Identifying, among crystals of space group F-43m, a crystal with a specified mean nearest-neighbour distance

Which of 11 crystals of space group F-43m has a mean nearest-neighbour distance of 1.401 Å, to within 0.030 Å? To answer this, the mean nearest-neighbour distance is calculated with MACE-MPA-0 in MACE 0.3.16 for one candidate at a time. The following table lists the candidates together with their known mean atomic mass.

```
candidate    mean atomic mass (u)
Ta4GaTe4Se4                   125
ErInNi4                        86
CaNdMg4                        47
MnCoOsSi                       83
SiCO4                          17
CoAg2Sn                        98
Al2AsP                         40
ZrZnNi4                        65
GaMo4Se8                       83
KNaTaNbO6                      43
MnCoIrGe                       95
```

Earlier results for crystals of space group F-43m show that those with a higher mean atomic mass mostly have a larger mean nearest-neighbour distance, and this guides the choice of candidates. The first calculation, for ZrZnNi4, gives a mean nearest-neighbour distance of 2.529 Å. Since the value exceeds the target, the next candidate should have a lower mean atomic mass. The choice falls on Al2AsP (40 u), which gives 2.408 Å. Being too high, this value points to a crystal with a lower mean atomic mass. SiCO4, with 17 u, is calculated next and gives 1.412 Å. This crystal thus satisfies the criterion, and the search ends here.